Locating a target minimum direct gap among crystals that contain chlorine

Which of 13 crystals that contain chlorine has a minimum direct gap of 4.65 eV, within 0.20 eV? We answer this by calculating candidates one by one with r2SCAN+D4 in VASP. All structures were first relaxed with PBEsol and then used as they were.

Below we list the mean atomic mass of all candidates, which is already known.

| candidate | mean atomic mass (u) |
|---|---|
| CsHClF (Ima2) | 47 |
| AuCl (wurtzite) | 116 |
| LaCl3 (P6_3/m) | 61 |
| CuCl (wurtzite) | 49 |
| RbClO4 (P4_2/nmc) | 31 |
| CsClO4 (P4_2/nmc) | 39 |
| Li5BrCl4 (R-3m) | 26 |
| KClO4 (P4_2/nmc) | 23 |
| La2I2NCl (P-4m2) | 97 |
| K5BrCl4 (R-3m) | 42 |
| Sr2CN2Cl2 (C2/m) | 41 |
| LiCl (wurtzite) | 21 |
| CsAuCl3 (I4/mmm) | 87 |

For crystals that contain chlorine, a higher mean atomic mass mostly goes with a smaller minimum direct gap, as earlier results show. We use this to choose among the candidates. For LiCl, the first candidate, the result is 6.70 eV. This is too high, so we turn to a crystal with a higher mean atomic mass: CsHClF, with 47 u. It gives 5.91 eV. A straight line through the last two results puts the target at a mean atomic mass of about 88 u. Of the remaining candidates, CsAuCl3 comes nearest with 87 u, and it gives 0.66 eV. Joining the two most recent results by a straight line, the target should lie at a mean atomic mass of roughly 57 u. We therefore try LaCl3 (61 u) and obtain 4.63 eV. This is the crystal we wanted, and the search ended after four runs.